Among 10 crystals that contain hafnium, we looked for a crystal whose formation energy came to -2.030 eV/atom, to within 0.100 eV/atom, running r2SCAN in VASP for one candidate at a time. From earlier calculations we already had the mean nearest-neighbour distance of each candidate, listed below.

```
candidate           mean nearest-neighbour distance (Å)
Zr3HfS8 (P-43m)                                   2.533
Hf4SiC3 (P6_3/mmc)                                2.332
Hf2TiVO8 (Pmm2)                                   1.963
Hf2N2O (P2/c)                                     2.078
Hf2Al3C2N3 (Imm2)                                 2.113
ZrHf3TiN5 (Imm2)                                  2.220
Zr3HfGa2 (Fmm2)                                   2.810
Hf2SiGe (Pmc2_1)                                  2.619
Ca2ZrHfO6 (P4/mmm)                                2.208
Zr2HfMoC2N2 (Pm)                                  2.245
```

The choice was guided by earlier results for crystals that contain hafnium, where those with a larger mean nearest-neighbour distance mostly also had a higher formation energy.

First up was Hf2TiVO8. Its formation energy was -3.411 eV/atom. It was too low, so we went for a crystal with a larger mean nearest-neighbour distance. That was Hf4SiC3, at 2.332 Å, and it came out at -1.063 eV/atom. From the last two results, a straight line gave about 2.180 Å as the mean nearest-neighbour distance to aim for. Among the remaining crystals Ca2ZrHfO6 was closest, at 2.208 Å, and it gave -3.520 eV/atom. Joining the last two results with a straight line, we put the target at a mean nearest-neighbour distance of roughly 2.283 Å. We took Zr2HfMoC2N2, the closest one left at 2.245 Å, and got -0.857 eV/atom. That was too high, so the next crystal had a smaller mean nearest-neighbour distance. It was ZrHf3TiN5, with 2.220 Å, and it gave -1.971 eV/atom. This was the crystal we wanted, so we stopped there.